**Search over pressure for a target volume per atom of SnO2 (rutile)**

At which pressure does SnO2 (rutile) reach a volume per atom of 12.73 Å³, within 0.03 Å³? This is determined by calculations with PBE in the unnamed plane-wave code. The permitted settings are -2, -1, 0, 1.8, 4.2, 9, 18, 30, 45 and 60 GPa. No other values can be requested.

Starting value: 12.58 Å³ at 0 GPa. Value so far: too low. Physically, pressure lowers the volume per atom. The search therefore moves to -2 GPa, with the result 12.73 Å³. That lies within the tolerance, so no further runs are made.